## Which of the crystals that contain iron has the wanted maximum atomic spin moment?

Our aim was to find a candidate among 10 crystals that contain iron with a maximum atomic spin moment within 0.01 μB of 3.38 μB. The calculations were done one crystal at a time in the unnamed plane-wave code with r2SCAN+rVV10. We did not relax the structures in this step. They had already been relaxed with PBE. From earlier calculations we already know the density of states near the Fermi level for every candidate. These values are shown here:

<table>
<tr><th>candidate</th><th>DOS within 0.2 eV of the Fermi level (states/eV per atom)</th></tr>
<tr><td>SrHfFe2O6 (P4/mmm)</td><td>0.459</td></tr>
<tr><td>FeNi3 (Pmmn)</td><td>0.698</td></tr>
<tr><td>SrFe2SnO6 (P4/mmm)</td><td>0.270</td></tr>
<tr><td>FeSnBi2O6 (Cm)</td><td>0.124</td></tr>
<tr><td>SrZrFe2O6 (P4/mmm)</td><td>0.458</td></tr>
<tr><td>MnFeNi (I4mm)</td><td>0.559</td></tr>
<tr><td>FeCoNi (P3m1)</td><td>0.950</td></tr>
<tr><td>Fe3CoNiPd (Amm2)</td><td>0.857</td></tr>
<tr><td>Fe4Co3Ni (P4/mmm)</td><td>0.723</td></tr>
<tr><td>Sr2HfFeO6 (Fm-3m)</td><td>0.145</td></tr>
</table>

To pick candidates, we used a trend from earlier results for crystals that contain iron. There, a higher density of states near the Fermi level mostly comes with a smaller maximum atomic spin moment.

We started with Sr2HfFeO6, which gives 3.25 μB. The result is too low. FeSnBi2O6, with a density of states near the Fermi level of 0.124 states/eV per atom, is a candidate with a lower density of states near the Fermi level, and it gives 3.38 μB. This matches 3.38 μB within the tolerance, so the search is over.